For HfC (rock salt), the thickness of a film with (001) faces giving a work function of 4.13 eV within 0.04 eV is located by calculations with rVV10 in Quantum ESPRESSO. The geometries used here had been relaxed with PBE. Calculations are available only at the following settings: 4.6, 7, 9.3 and 11.6 Å.

At 4.6 Å, the first run yields 3.29 eV. The first run used the extreme setting at one end of the available range, and its value was already too low. Only settings on one side of it could therefore raise the value, and the next run used 9.3 Å, which gave 4.20 eV. With the target between the results at 4.6 Å and 9.3 Å, 7 Å is chosen next. The result is 4.10 eV. The deviation from the target is within the tolerance. The search therefore ends.